There are 12 candidates, all single layers. The goal is an ionisation energy of 5.70 eV, with a tolerance of 0.10 eV. Calculations use HSE06+D3(BJ) in VASP 6.6.1, one crystal at a time. The structures were relaxed beforehand with PBE. Earlier calculations give the band gap of each candidate:

```
candidate  band gap (eV)
CdSiCl6              5.2
CdSnCl6              4.3
GeSn2Se6             1.0
LiCuBr2              4.1
GeSnO4               4.4
GaGeTe               1.4
In2Te3               1.4
Bi2Te3               1.6
Sb2Te3               1.2
GaS                  3.3
GaI3                 2.3
Ga2TeSe              2.2
```

Earlier results cover single layers. In these, the ionisation energy is mostly higher where the band gap is larger. The search uses this as a guide. The opening candidate, CdSiCl6, yields 8.58 eV. That is too high. The next candidate has a smaller band gap: GaI3, at 2.3 eV. It gives 6.87 eV. The result exceeds the target. So the search moves to a smaller band gap, picking Sb2Te3 (1.2 eV). The result is 5.22 eV. This undershoots. The search turns to Bi2Te3, whose band gap is larger at 1.6 eV. The result is 5.74 eV. This is the crystal sought. The search ends after four runs.